Setting the minimum direct gap of LaOF (P4/nmm) by adjustment of the strain along [110] under uniaxial stress

To find the strain along [110] under uniaxial stress that brings the minimum direct gap of LaOF (P4/nmm) to 4.66 eV within 0.01 eV, a series of PBE calculations was run in Elk. Structural relaxation had been carried out in advance with PBEsol. Calculations are, however, available only at -3.6, -2.4, -1.2 and 0 %, so the answer must be drawn from these settings alone.

We begin at 0 %, which gives 4.78 eV.

At the extreme setting tried first, the value came out too high. This leaves only the settings on one side of it, and of these -1.2 % is the next to be tried, yielding 4.72 eV.

Taking the last two results to lie on a straight line gives an estimate of about -2.4 %, and the run is made at the nearest available setting, -2.4 %. It gives 4.66 eV.

As this is within the tolerance of the target, the search is complete, having required three runs in all.